The aim is to find the biaxial strain in the (010) plane that brings the mean nearest-neighbour distance of TaWN2 (Pmm2) to 2.240 Å, within a tolerance of 0.001 Å. The calculations are carried out with PET-OMat-S in UPET. No settings other than 0, +1, +2 and +3 % could be computed in this series.

The series began at +1 %, with a result of 2.227 Å. Since the value so far is too low and stretching a crystal usually moves its atoms apart, the search continued with +2 %. This run gave 2.235 Å. A straight line through the last two runs reaches the target at about +2.6 %. The nearest available setting, +3 %, gave 2.240 Å. The result agrees with the target of 2.240 Å within the tolerance, so no further runs are needed. The search took three runs.